The task is to identify, among 10 crystals that contain magnesium, a crystal whose band gap equals 0.9 eV within 0.1 eV. Calculations are performed with RPBE in GPAW 26.7.0 for one candidate at a time. As a preliminary step, the crystal structures had been relaxed with PBE, and these structures were then used unchanged. To guide the search, we use the mean atomic mass, which is known for each candidate and is shown below.

| candidate | mean atomic mass (u) |
|---|---|
| Mg2TiSiO6 (R3) | 22.06 |
| MgZn3O4 (Pm) | 35.56 |
| MgTaOs2C4 (P4mm) | 79.22 |
| Mg2SiO4 (P-3m1) | 20.10 |
| Mg2TaAlO6 (Fm-3m) | 35.25 |
| MgZn3Cd2O6 (P3m1) | 45.10 |
| Mg3ZnSe2S2 (I4/mmm) | 45.04 |
| MgZn3Se4 (Pm-3m) | 67.04 |
| BaSrCaMgSn2O8 (P3m1) | 46.77 |
| Mg2SiSnN4 (I-4) | 31.43 |

In earlier results for crystals that contain magnesium, those with a higher mean atomic mass have mostly shown a smaller band gap, and the selection of candidates relies on this.

1. For MgZn3Cd2O6, with which the search opens, the result is 0.2 eV.
2. Because the last result is too low, we move to Mg2TaAlO6, whose mean atomic mass of 35.25 u is lower. The calculation yields 1.8 eV.
3. By a straight line through the last two results, the target lies near a mean atomic mass of 40.79 u. Mg3ZnSe2S2 comes closest among the rest (45.04 u) and gives 0.3 eV.
4. The straight line through the last two results hits the target near 41.12 u in mean atomic mass. Of the crystals left, MgZn3O4 is nearest, with 35.56 u. It comes out at 1.3 eV.

The search ends here without a match. Judging from the results so far and the rule that guided the selection, the sought crystal should have a mean atomic mass between 35.56 u and 45.04 u, yet none of the untried candidates falls within that interval. The closest result was that of MgZn3O4, with 1.3 eV.